Looking for a target cohesive energy among crystals of two elements

Using RPA@HF in VASP, we calculate the cohesive energy of 15 crystals of two elements one by one until one comes within 0.1 eV/atom of 2.8 eV/atom. All geometries were relaxed with HSE06 beforehand. Known mean atomic mass of the candidates:

| candidate | structure | mean atomic mass (u) |
|---|---|---|
| Na3P | ReO3 type | 24.99 |
| BAs | wurtzite | 42.87 |
| PbS | rock salt | 119.63 |
| MgS | wurtzite | 28.18 |
| CdS | rock salt | 72.23 |
| BaO2 | I4/mmm | 56.44 |
| Cu3P | ReO3 type | 55.40 |
| MgO | wurtzite | 20.15 |
| MgSe | rock salt | 51.64 |
| MgSe | zinc blende | 51.64 |
| MgTe | wurtzite | 75.95 |
| CdS | zinc blende | 72.23 |
| SiGe | wurtzite | 50.36 |
| BP | wurtzite | 20.89 |
| SrO | NiAs type | 51.81 |

To choose among the candidates, we lean on earlier results for crystals of two elements. In those, a higher mean atomic mass mostly came with a lower cohesive energy.

1. The first candidate, CdS (rock salt), gives 2.5 eV/atom.
2. Too low, so the next candidate should have a lower mean atomic mass. We take Cu3P (55.40 u) and get 2.8 eV/atom.

This one is close enough to 2.8 eV/atom: Cu3P gives 2.8 eV/atom. That makes two runs altogether.